The search covers 13 crystals that contain hydrogen. Density is calculated successively with PBEsol in VASP 6.6.1 until a value within 0.1 g/cm³ of 2.1 g/cm³ is found. Each candidate is listed with its known mean atomic mass.

\begin{tabular}{lrr}
\hline
candidate & structure & mean atomic mass (u) \\
\hline
ZnCdB4H16 & Cmm2 & 11 \\
CsNaMnH6 & F-43m & 24 \\
LiMgH3 & R3c & 7 \\
MgCdHF3 & Cmcm & 32 \\
Na2PtH4 & I4/mmm & 35 \\
K2HF & P4/mmm & 25 \\
KLuZnH6 & P3m1 & 32 \\
LiMgHBr2 & P2/m & 38 \\
CeLu2H9 & P-3m1 & 42 \\
YGaAg2H8 & I-4 & 32 \\
CsHF2 & I4/mcm & 43 \\
FeHSe2 & Cmcm & 54 \\
Cs2MnHF5 & I4mm & 46 \\
\hline
\end{tabular}

In earlier results for crystals that contain hydrogen, mean atomic mass and density mostly rise together: a higher mean atomic mass means a higher density. This informs which candidate is tried.

1. First calculated: LiMgH3, with a density of 1.2 g/cm³.
2. Too low. Next candidate with a higher mean atomic mass: ZnCdB4H16 (11 u), result 2.1 g/cm³.

The result matches 2.1 g/cm³, so this crystal is the one sought. The search ends after two runs.